### Finding a crystal with a target ionisation energy among films with (010) faces

The task is to find which of 11 films with (010) faces reaches an ionisation energy of 5.7 eV ±0.1 eV. Candidates are run one by one with HSE06@PBE in GPAW 26.7.0. The crystal structures used here were relaxed with r2SCAN first. The band gap of every candidate is already known from previous calculations:

```
candidate       crystal structure             film  band gap (eV)
Si3Sn(010)                   Fmm2  9.6 Å, H-capped           1.26
ZnSnAsP(010)                   Cc            8.1 Å           1.23
Cd3Se2S(010)               Cmc2_1           11.0 Å           2.04
GeSe2O6(010)               P2_1/c            7.0 Å           5.01
MgZn2Se3(010)                Imm2           18.3 Å           2.86
AlB3P2N2(010)                  Cm            6.1 Å           1.81
In3AsP2(010)                 Imm2           12.6 Å           1.35
AlGa2InP4(010)                 Cm            3.9 Å           2.76
Cd2HgTe2S(010)               Imm2            8.9 Å           1.44
Nb2O5(010)                   Pmmn           19.3 Å           3.17
PbSO3(010)                 P2_1/m           10.8 Å           4.16
```

Earlier results for films with (010) faces show that a larger band gap mostly goes with a higher ionisation energy, which guides the choice here. First up: AlGa2InP4(010), giving 6.2 eV. Above the target. A smaller band gap is tried with Cd3Se2S(010) (2.04 eV), which gives 6.4 eV. The result of Cd3Se2S(010) moved away from the target, so the band gap is only part of the picture. Since the value is too high, the next candidate is ZnSnAsP(010), whose band gap is smaller (1.23 eV). Result: 5.4 eV. Linear estimate: the target sits at a band gap near 1.47 eV. Of the remaining candidates, Cd2HgTe2S(010) (1.44 eV) is closest, giving 5.7 eV. This crystal fits, so the search stops.